The question is at which pressure the maximum atomic spin moment of FeCoNi6B4 (Amm2) reaches 1.51 μB, within 0.01 μB. It is answered by calculations with PBEsol in VASP. At settings other than 0, 4, 8 and 12 GPa, no runs could be done.

Starting at 0 GPa, one obtains 1.66 μB.
The first run was made at one end of the available range of settings, and its value was too high. Only settings on one side therefore remain, and the next run, at 4 GPa, gives 1.58 μB.
By a linear estimate based on the last two runs, the target lies at about 7.5 GPa. The next run is therefore at 8 GPa, with the result 1.51 μB.
The result therefore agrees with the target of 1.51 μB within the tolerance, and no further run is needed.

The following table records each run in the sequence in which it was made.

| pressure (GPa) | max. spin moment of an atom (μB) |
|---|---|
| 0 | 1.66 |
| 4 | 1.58 |
| 8 | 1.51 |